### Tuning the density of BaTi2PbO6 (Pmm2) through the biaxial strain in the (100) plane

In this exercise we ask at which biaxial strain in the (100) plane the density of BaTi2PbO6 (Pmm2) reaches 6.227 g/cm³, within 0.020 g/cm³. We answer the question with PBE calculations in GPAW 26.7.0. Keep in mind that runs are available only at -3, -1.5, 0, +1.5 and +3 %, so the answer has to be one of these values.

At 0 %, where we start, the calculation gives 6.357 g/cm³. Since the value is too high and stretching a crystal usually lowers its density, there is no need to test settings on the other side. The next run, at +1.5 %, produces 6.233 g/cm³. This meets the target of 6.227 g/cm³ within the tolerance, and the search is complete.